At which pressure does the minimum direct gap of KSi2BO6 (P2_12_12_1) reach 6.50 eV, within 0.02 eV? We answered this with calculations using r2SCAN in the unnamed plane-wave code. The available runs are restricted to 0, 1.5, 3 and 4.5 GPa, and intermediate settings were not computed.

Starting at 0 GPa, we obtain 6.23 eV.

With the first run at an extreme setting giving too low a value, there was only one way to go, and 3 GPa was run next, giving 6.51 eV.

The result falls within the tolerance, so no further runs are needed. In total the search took two runs.